The aim is to determine the strain along [001] under uniaxial stress for which Sc4AlInN6 (C2/m) attains a density of 5.026 g/cm³, within a tolerance of 0.006 g/cm³. The calculations are carried out in VASP with PBE. Calculations are available only at the following settings: -2, -1, 0, +1 and +2 %.

The first run, at 0 %, gives 4.967 g/cm³.

So far the result is too low. It is known that stretching a crystal usually lowers its density. The search therefore moves to −1 %, which yields 4.995 g/cm³.

The straight line defined by the last two runs meets the target at approximately −2.1 %. The next run is therefore made at −2 %, the nearest available setting, giving 5.023 g/cm³.

This lies within the tolerance around the target of 5.026 g/cm³, and the search ends after three runs.